For a set of 11 crystals that contain aluminium, a candidate with a longitudinal speed of sound of 5.63 km/s, within 0.10 km/s, was sought. The calculations were performed with SevenNet and SevenNet-0, one candidate at a time.

The following table gives the known mean atomic mass for each candidate.

```
candidate    structure  mean atomic mass (u)
Sc3Al2N5          C2/m                  25.9
YSc2AlO6           R-3                  30.2
Al7Sb2P5           R3m                  41.9
Al4BP5              Cm                  27.4
Al3Ga2P4N           Cm                  35.8
AlRu2Mo         P4/mmm                  81.3
Ta3NbAl12        Im-3m                  60.0
Hf5AlSiC3          R3m                  98.4
ZnAlGaSe4          I-4                  68.3
Al12SbAs2P9         Cm                  36.4
Al2CuIrRu2      P4/mmm                  85.3
```

Among crystals that contain aluminium, a higher mean atomic mass has been found in earlier results to go mostly with a lower longitudinal speed of sound, and the selection was guided accordingly.

1. For YSc2AlO6, the first candidate, the longitudinal speed of sound was calculated as 7.69 km/s.
2. The value being above the target, the next candidate was Ta3NbAl12, which has a higher mean atomic mass (60.0 u). It gave 4.88 km/s.
3. Since the value fell short of the target, Al7Sb2P5, with a lower mean atomic mass of 41.9 u, was calculated next, yielding 5.97 km/s.

The search was ended without a match after three runs. From the results obtained and the rule used to guide the search, the wanted crystal would be expected to have a mean atomic mass between 41.9 u and 60.0 u, but none of the untried candidates falls within this interval. The closest value was found for Al7Sb2P5, at 5.97 km/s.